For ZnO (P4_2/mnm), which pressure gives a band gap of 1.08 eV? Within 0.01 eV is close enough. Calculations with LDA in SIESTA 5.4.2 will tell. Bear in mind that the runs are limited to 0, 1.5, 3, 4.5 and 6 GPa.

We start at 6 GPa. The result is 1.17 eV. The first setting was the outermost one available. Its value was too high. So the remaining choices all lie on one side. We try 4.5 GPa next and obtain 1.14 eV. From the last two runs, a linear estimate gives roughly 1.5 GPa. The closest setting we can use is 1.5 GPa. There the value is 1.07 eV. The result falls within the tolerance. No further runs are needed.